Among 11 crystals that contain tin, one with a band gap of 1.255 eV to within 0.090 eV was sought. Candidates were calculated one at a time with HSE06@PBE in GPAW 26.7.0. Structural relaxation had been carried out separately with PBEsol, prior to the calculations reported here. Below, the candidates are listed together with their mean atomic mass, which is known beforehand.

```
candidate    structure  mean atomic mass (u)
HfSiSn2O8         Immm                    48
SrHfSnPbO6      P4/mmm                    69
SnPbBr2O          Immm                   100
Cs2SnPbI6         P4/m                   135
SnO2          P4_2/nmc                    50
BaSrZrSnO6      P4/mmm                    53
ZnHgSnSe2S2         C2                    87
Hf3SnO8          P-4m2                    65
Ge3SnSe8           P-4                    81
SnS2             I-42d                    61
HfSn3O8           C2/m                    55
```

In earlier results for crystals that contain tin, a higher mean atomic mass usually came with a smaller band gap. Candidates were selected with this in mind.

1. For ZnHgSnSe2S2, the first candidate, the result is 1.753 eV.
2. Too high. A crystal with a higher mean atomic mass is chosen, SnPbBr2O (100 u), and gives 2.228 eV.
3. Against the expectation from the mean atomic mass, SnPbBr2O moves the result away from the target, showing that other factors matter as well. As the value is above the target, Cs2SnPbI6 is chosen next for its higher mean atomic mass of 135 u, and it gives 1.254 eV.

Hence this crystal is the one being looked for, and no further candidates need to be examined.